For Ga2SbAs (P-4m2), the volume per atom is to reach 25.7 Å³, within 0.1 Å³. The biaxial strain in the (001) plane needed for this is found with r2SCAN+SOC calculations in the unnamed code. Values can be obtained at -2.4, -1.2, 0, +1.2 and +2.4 %, but not in between.

The search starts at +2.4 %. This gives 26.4 Å³.

The result so far is too high. Since stretching a crystal usually gives it more volume, the next setting is 0 %. It gives 25.7 Å³. The result is close enough to the target. The search took two runs.